## Finding the biaxial strain in the (001) plane at which Ga3AsP2O12 (C2) reaches a target in-plane stress

I looked for the biaxial strain in the (001) plane that brings the in-plane stress of Ga3AsP2O12 (C2) to -1.04 GPa, within 0.10 GPa, using PBEsol in VASP 6.6.1 and trying one setting after another. I should add that I can only run the calculations at -1.6, -0.8, +0.8 and +1.6 % and at nothing in between.

At +0.8 %, the first calculation came out at 0.50 GPa. Since the value was too high and more stretching needs more tensile stress, the sensible next step was -1.6 %. It gave -1.09 GPa. Since this lies within the tolerance, the search was complete after two runs.